Problem: which of 9 crystals that contain nitrogen has a density of states near the Fermi level of 0.09 states/eV per atom, within 0.02 states/eV per atom? The density of states near the Fermi level is calculated for one candidate at a time with PBE in GPAW 26.7.0 with local orbitals. All geometries come from an earlier relaxation with PBEsol.

For every candidate, the mean atomic mass is known in advance:

```
candidate   structure  mean atomic mass (u)
TaW2N3          P-3m1                 98.44
AlGaSbN          Pmm2                 58.12
GaInAsN          P3m1                 68.37
WMoN2           P-6m2                 76.95
TaN         NiAs type                 97.48
TaNb2N3         P-3m1                 68.13
ScN         rock salt                 29.48
MgGaN          P4/nmm                 36.01
Al2Ga2AsN3         Pm                 38.79
```

Among crystals that contain nitrogen, earlier results show that the density of states near the Fermi level is mostly higher where the mean atomic mass is higher. This rule guides the search. A first calculation on TaN returns 0.23 states/eV per atom. To bring the result down, the search picks a crystal with a lower mean atomic mass: GaInAsN (68.37 u). It gives 0.10 states/eV per atom. That result matches the target of 0.09 states/eV per atom, and the search stops after two runs.